## Setting the strain normal to the plane of C (diamond) by variation of biaxial strain in the (001) plane

The aim is to find the biaxial strain in the (001) plane that brings the strain normal to the plane of C (diamond) to -0.8 %, within a tolerance of 0.1 %. The calculations are carried out with PBEsol in Quantum ESPRESSO. It should be recorded that runs were possible at -3, -1.5, +1.5 and +3 % and at no other settings.

At -1.5 %, the result was 0.4 %. Given that a crystal that is stretched in a plane usually gets thinner across it, a value that is too high indicates on which side the next setting should lie. Accordingly, +1.5 % was chosen and gave -0.4 %. A straight line through the last two runs reaches the target at about +3.0 %. The nearest available setting, +3 %, gave -0.8 %. This result falls within the accepted tolerance around the target of -0.8 %. No further setting was tested.